Sought here is the pressure that gives Cu3Pt (Cu3Au type) a mean nearest-neighbour distance of 2.6162 Å within 0.0020 Å. The values come from PW91 in SIESTA. Runs are possible only at 0, 3, 6, 9 and 12 GPa.

With 9 GPa as the starting point, the value is 2.5927 Å. Next is 3 GPa, chosen because pressure usually brings the atoms closer together and the value so far is too low. It gives 2.6169 Å. This falls within the tolerance, so the search for 2.6162 Å ends with two runs. For exactly 2.6162 Å, interpolation gives about 3.17 GPa.